The question for AlAgO2 (R3m) is at which pressure its band gap reaches 2.40 eV, within 0.01 eV. We answer it with HSE06@PBE calculations in GPAW. Before these calculations, the structures had already been relaxed with PBE. The setup allows runs at 0, 1.5, 3 and 4.5 GPa only, and nothing in between.

The first run, at 0 GPa, gives 2.34 eV.
The first run already used the setting at the end of the range, and its value came out too low. Only settings on one side remain, so the next run used 1.5 GPa, which gave 2.37 eV.
A straight line through the last two runs reaches the target at about 3.0 GPa. The nearest setting available is 3 GPa, and it gives 2.40 eV.
This lies close enough to the target value of 2.40 eV, so no further runs are needed.

For reference, all of these runs are collected in the following table in the order they were carried out.

```
pressure (GPa)	band gap (eV)
0	2.34
1.5	2.37
3	2.40
```